The question addressed here is at which share of Sn replaced by Si the lattice parameter a of SnO2 (Pbcn) comes to 4.654 Å, allowing a deviation of 0.030 Å. Calculations with MACE-MPA-0, run in MACE, are used to answer it. Because runs are possible only at 0, 25, 50, 75 and 100 %, any setting outside this list lies beyond what the data set can address.

Starting at 100 %, the value obtained is 4.146 Å. The search began at one end of the settings, where the result turned out too low. Only one direction was left open after that, and the following run, at 50 %, gave 4.541 Å. A linear estimate from the last two runs places the target near 36 %, so the next run is made at the nearest available setting, 25 %. It yields 4.648 Å. That result lies close enough to the target of 4.654 Å, and no further runs were needed.